There are 11 candidates, all of them crystals that contain strontium. We want one with a formation energy of -2.7876 eV/atom, accurate to 0.1000 eV/atom. The calculations use r2SCAN, run in VASP.

Earlier calculations give the mean nearest-neighbour distance of each candidate. The table below lists these values.

\begin{tabular}{lr}
\hline
candidate & mean nearest-neighbour distance (Å) \\
\hline
SrTiO2 (R3m) & 2.0453 \\
Sr2HfSnO6 (P4/mbm) & 2.1675 \\
Sr2CrO4 (I4/mmm) & 2.0926 \\
BaSrHfTiO6 (P4/mmm) & 2.1616 \\
SrCaTi2O6 (I4mm) & 2.0386 \\
Sr3Sc2HfO9 (P-3m1) & 2.2140 \\
BaSrZrPbO6 (F-43m) & 2.2622 \\
Sr6GaBiO2 (P4/mmm) & 2.7670 \\
Sr2HgPt (R3m) & 3.0177 \\
Sr2ZnPt (R3m) & 2.8946 \\
BaSrSn2Se6 (Imm2) & 2.7990 \\
\hline
\end{tabular}

For crystals that contain strontium, earlier results link the mean nearest-neighbour distance to the formation energy. A larger mean nearest-neighbour distance mostly comes with a higher formation energy. The search follows this trend.

First we take Sr2ZnPt. Its formation energy is -0.6533 eV/atom. The last result lies above the target. We pick Sr2HfSnO6, since its mean nearest-neighbour distance of 2.1675 Å is smaller. Its result is -3.1340 eV/atom. A straight line through the last two results puts the target at a mean nearest-neighbour distance of about 2.2690 Å. Of the remaining crystals, BaSrZrPbO6 comes nearest, with 2.2622 Å. It gives -2.7701 eV/atom. This is within the tolerance. So this crystal is the one we were looking for.